The question addressed was which of 10 films with (11-20) faces would have a surface energy of 0.510 J/m² with a tolerance of 0.040 J/m². Calculations with SevenNet-0 in SevenNet were performed on one candidate at a time. Previously calculated values of the mean nearest-neighbour distance for the candidates were as follows.

```
candidate,crystal structure,film,mean nearest-neighbour distance (Å)
Ga2InSb2As(11-20),P3m1,4.3 Å,2.58
Ga2AsP(11-20),P3m1,3.9 Å,2.36
ScAlN2(11-20),P3m1,5.0 Å,1.90
In2SbP(11-20),R3m,6.5 Å,2.64
MgSiO3(11-20),R-3,7.1 Å,1.78
GaInSbP(11-20),P3m1,4.2 Å,2.48
Al2In3As4P(11-20),R3m,8.4 Å,2.53
AlInAsP(11-20),R3m,4.1 Å,2.41
CrN(11-20),WC type,9.4 Å,1.94
LiOsO3(11-20),R3c,5.0 Å,1.88
```

Earlier work on films with (11-20) faces had shown a general tendency for a larger mean nearest-neighbour distance to accompany a lower surface energy, and the search followed this tendency. The first calculation, for GaInSbP(11-20), yielded 0.244 J/m². The value lay below the target, so the search moved to a smaller mean nearest-neighbour distance. For Ga2AsP(11-20), with 2.36 Å, the calculation gave 0.482 J/m². This crystal matched the target of 0.510 J/m², and the search ended after two runs.